This section searches 11 cadmium-doped crystals for a substitution energy of 1.76 eV, with a tolerance of 0.10 eV. The substitution energy is calculated for each candidate in turn, with LDA in CP2K. Earlier calculations provide the distance to the site's neighbours for all candidates, shown in the table.

| candidate | crystal structure | defect | mean distance to neighbours (Å) |
|---|---|---|---|
| GaInSbP | P3m1 | Cd-doped, cell of 36 atoms | 2.639 |
| AlSb | Pa-3 | Cd-doped, cell of 32 atoms | 2.782 |
| In2SnBi2 | C2/m | Cd-doped, cell of 30 atoms | 2.947 |
| AlAgTe2 | I-42d | Cd-doped, cell of 32 atoms | 2.766 |
| GaS | P6_3/mmc | Cd-doped, −2.25% biaxial strain in the (0001) plane, cell of 32 atoms | 2.465 |
| AlF3 | R-3c | Cd-doped, cell of 32 atoms | 2.089 |
| AlGa2SbAs2 | P3m1 | Cd-doped, cell of 24 atoms | 2.603 |
| MgZnO2 | Cm | Cd-doped, cell of 24 atoms | 2.155 |
| GeSb2Te4 | R-3m | Cd-doped, cell of 28 atoms | 2.981 |
| GaTe | P6_3/mmc | Cd-doped, cell of 32 atoms | 2.690 |
| GaInSb2 | P3m1 | Cd-doped, cell of 36 atoms | 2.731 |

The choice is guided by a trend seen in earlier results for cadmium-doped crystals: those with a larger distance to the site's neighbours mostly show a lower substitution energy.

For the first candidate, Cd-doped AlGa2SbAs2, the result is 0.91 eV. The value falls short of the target. Next is Cd-doped GaS, which has a smaller distance to the site's neighbours (2.465 Å), and it gives 1.71 eV. This meets the target: Cd-doped GaS gives 1.71 eV. In all, two runs were needed.